The target was a density of states near the Fermi level of 0.459 states/eV per atom, within 0.030 states/eV per atom. The candidates were 13 films that contain calcium. I calculated one at a time, with r2SCAN in VASP 6.6.1.

Earlier calculations give the mean nearest-neighbour distance for each candidate:

| candidate | crystal structure | film | mean nearest-neighbour distance (Å) |
|---|---|---|---|
| CaAg(001) | Cmcm | 13.7 Å | 2.9767 |
| CaCdPb(10-10) | P-62m | 13.3 Å | 3.0765 |
| Ca2GeSn(010) | Amm2 | 7.0 Å | 2.8835 |
| CaSiGe(11-20) | R3m | 11.7 Å | 2.6065 |
| Ca2N(11-20) | R-3m | 8.9 Å | 2.2868 |
| Ca3Au(010) | Pnma | 9.7 Å | 3.0072 |
| CaN2(100) | I4/mmm | 3.5 Å | 1.6225 |
| CaHg(110) | CsCl type | 13.1 Å | 3.2112 |
| CaAs(10-10) | P-62m | 11.3 Å | 2.7968 |
| SrCa3(111) | Cu3Au type | 6.4 Å | 3.8594 |
| CaSi2(11-20) | R-3m | 3.9 Å | 2.5073 |
| SrCaN(110) | P2/m | 12.6 Å | 2.4213 |
| CaBi2(001) | Cmcm | 6.8 Å | 3.2360 |

The choice follows a trend seen for films that contain calcium: where the mean nearest-neighbour distance is larger, the density of states near the Fermi level is mostly higher too.

The first candidate was Ca2N(11-20). Its density of states near the Fermi level came out at 0.308 states/eV per atom.

Too low. Next was CaSi2(11-20), with a larger mean nearest-neighbour distance of 2.5073 Å. The result was 0.461 states/eV per atom.

This one fits, so I stopped here.